The aim here is to find at which share of Sb replaced by P the volume per atom of BSb (zinc blende) comes to 11.421 Å³, within 0.300 Å³. I answer this with LDA calculations in VASP. Calculations can be carried out only at the following settings: 0, 25, 50, 75 and 100 %.

I began at 25 % and obtained 15.863 Å³.

With the result above the target and no direction yet known, I tried 0 % next, which gave 17.619 Å³.

The last step moved the wrong way, so I next tried 50 %, on the other side, which gave 14.264 Å³.

From a linear estimate through the last two points, the target should lie at roughly 92 %. I chose 100 % as the nearest available setting, which gave 11.380 Å³.

This lies within the tolerance around the target of 11.421 Å³, so I ended the search after four runs.